## Finding a crystal with the wanted band gap among crystals of three elements

The question: which of 8 crystals of three elements has a band gap of 1.0 eV, within 0.1 eV? We calculate the band gap with r2SCANh in VASP, one candidate at a time. The structures used here had already been relaxed with HSE06+D3. The table below gives the mean atomic mass of each candidate, which is known beforehand.

| candidate | mean atomic mass (u) |
|---|---|
| Bi2Te2Se (R-3m) | 150.4 |
| TeH6C8 (P2_1) | 15.3 |
| H6C8S (P2_1) | 8.9 |
| H6SeC8 (P2_1) | 12.1 |
| H4C8N (P-1) | 8.8 |
| As2Te2Se (R-3m) | 96.8 |
| Bi4As2Se3 (P-3m1) | 135.9 |
| H6C8O (P2_1) | 7.9 |

For crystals of three elements, earlier results suggest a simple rule: a higher mean atomic mass mostly means a smaller band gap. We follow it here.

We begin with H6C8S, which gives 3.5 eV.

That is too high, so next we take a crystal with a higher mean atomic mass: Bi4As2Se3, whose mean atomic mass is 135.9 u. It gives 0.9 eV.

This crystal meets the target, and we stop after two runs.